At which strain along [0001] under uniaxial stress does the transverse strain of Mg4SiGeO8 (P3m1) reach -0.38 %, within 0.04 %? We answer this with calculations using PBEsol in VASP 6.6.1. Runs are available at -1.6, -0.8, +0.8 and +1.6 % and at no other settings.

We start at +0.8 % and get -0.20 %. The result is too high, and a crystal that is stretched in one direction usually shrinks across it. Following that, we choose +1.6 % for the next run and obtain -0.38 %. This lies within the tolerance, so we are done.